The band gap of WSe2 (P6_3/mmc) as a function of number of layers

Using LDA in SIESTA 5.4.2, I searched for the number of layers that brings the band gap of WSe2 (P6_3/mmc) to 1.083 eV, within 0.030 eV. The structures used here had already been relaxed with PBE+D3(BJ). The settings are limited to 1, 2, 3 and 4 layers, so any run has to use one of them.

My first run was at 1 layer. It gave 1.709 eV. The first run, made at the limit of the available settings, produced a value that was too high. All remaining candidates therefore lay on one side of it, and of these I took 3 layers, which gave 1.099 eV. Since this lies within the tolerance, no further runs were needed. The search took two runs in total.